The question here is which of 11 crystals that contain scandium has a band gap of 1.3 eV, to within 0.2 eV. We calculate the band gap for one candidate at a time with LDA in GPAW. Structures were not relaxed in these runs but taken from a prior relaxation with PBEsol.

The mean atomic mass of all candidates is already available, as shown in the following table.

| candidate | mean atomic mass (u) |
|---|---|
| ScInSi2O7 (C2) | 29.8 |
| Ba2ScBiO6 (R-3) | 62.5 |
| ScAl3In2N6 (P3m1) | 36.6 |
| ScAlO3 (R32) | 24.0 |
| ScTaO4 (P2/c) | 48.3 |
| Y3Sc2GaN6 (Cm) | 42.5 |
| ScF3 (ReO3 type) | 25.5 |
| KScO2 (I4_1/amd) | 29.0 |
| ScInSeS (R3m) | 67.7 |
| ScS (rock salt) | 38.5 |
| ScAlGa2O6 (Cm) | 30.7 |

The choice is guided by earlier results for crystals that contain scandium, in which candidates with a higher mean atomic mass mostly have a smaller band gap.

The first candidate is ScAlO3, and its band gap comes out as 4.3 eV.

Too high, then, so we look for a higher mean atomic mass and pick ScTaO4 (48.3 u). The result is 4.0 eV.

Since the value is too high, a crystal with a higher mean atomic mass comes next. That is ScInSeS, at 67.7 u, and it yields 0.0 eV.

From a straight line through the last two results, the mean atomic mass we want is about 61.4 u. The nearest remaining candidate is Ba2ScBiO6 (62.5 u), giving 1.9 eV.

We have stopped the search here. The closest value we found was 1.9 eV, for Ba2ScBiO6, whereas the results to date and the guiding rule put the mean atomic mass of the wanted crystal between 62.5 u and 67.7 u. None of the candidates not yet tried lies within that window.